Here the pressure is varied until the calculated change in volume per atom of Sb (Pm-3m) lies within 0.300 % of −9.767 %. All runs use PBEsol in VASP 6.6.1. Calculations are limited to a fixed set of settings, namely 2, 4, 6 and 8 GPa.

At 6 GPa, the starting point, the result is −7.783 %.

As the result is too high and the direction of change is not yet known, the workflow tries 4 GPa next and obtains −5.605 %.

A straight line through the last two runs reaches the target at about 7.8 GPa. The nearest available setting is 8 GPa, which gives −9.702 %.

The value is close enough to the target, and the workflow ends the search at this point.

Taken together, the runs described in this section are summarised below in the order in which they were made.

```
pressure (GPa),change in volume (%)
6,-7.783
4,-5.605
8,-9.702
```